# Tuning the volume per atom of YCd4SbO4 (P4/mmm) by pressure

At which pressure does the volume per atom of YCd4SbO4 (P4/mmm) come to 17.1 Å³, within 0.1 Å³? Calculations with PBE in VASP answer this. Runs are available only at the following settings: 0, 2.5, 5 and 7.5 GPa.

The search starts at 0 GPa, which gives 18.6 Å³. So far the result is too high. It is known that pressure lowers the volume per atom, which points the search toward 2.5 GPa. That run gives 18.0 Å³. The direction was right, but the step was too small. At 5 GPa, further along, the result is 17.5 Å³. A linear estimate from the last two runs points to about 7.0 GPa. The run is made at 7.5 GPa, the nearest available setting, and yields 17.1 Å³. That is within the tolerance of the target, so the search ends after four runs in total.